## Searching among crystals that contain aluminium for a chosen formation energy

Among 9 crystals that contain aluminium, the search is for a crystal with a formation energy of −0.81 eV/atom, allowing 0.05 eV/atom. Each candidate's formation energy is computed in turn with MACE-MPA-0 in MACE. Earlier calculations provide the volume per atom of each candidate, as listed below.

| candidate | structure | volume per atom (Å³) |
|---|---|---|
| AlGa3Sb4 | R3m | 29.83 |
| LuAlS3 | C2/m | 21.00 |
| Al4BiAs3O12 | R3m | 11.94 |
| AlGaInSb3 | Pmn2_1 | 31.76 |
| Al3Cu3Pt2 | P-6m2 | 15.00 |
| Al2GaIn2As5 | R3m | 25.79 |
| Ti2Al3Co | P4mm | 14.81 |
| MgAl | CsCl type | 19.49 |
| Al3Co3Ni2 | P4mm | 11.95 |

In crystals that contain aluminium, as earlier calculations show, a larger volume per atom mostly coincides with a higher formation energy. The search takes this tendency as its guide.

For AlGa3Sb4, the first crystal examined, the result is −0.16 eV/atom. Since the value is too high, the next candidate should have a smaller volume per atom. LuAlS3, with 21.00 Å³, gives −1.49 eV/atom. The target should lie near a volume per atom of 25.51 Å³, by a straight line through the last two results. Al2GaIn2As5 has 25.79 Å³, the nearest value left. The calculation gives −0.33 eV/atom. The results gathered so far, read alongside the guiding rule, place the volume per atom of the sought crystal somewhere between 21.00 Å³ and 25.79 Å³. No untested candidate sits within those bounds, and so the search ends here. The closest value came from Al2GaIn2As5, with −0.33 eV/atom.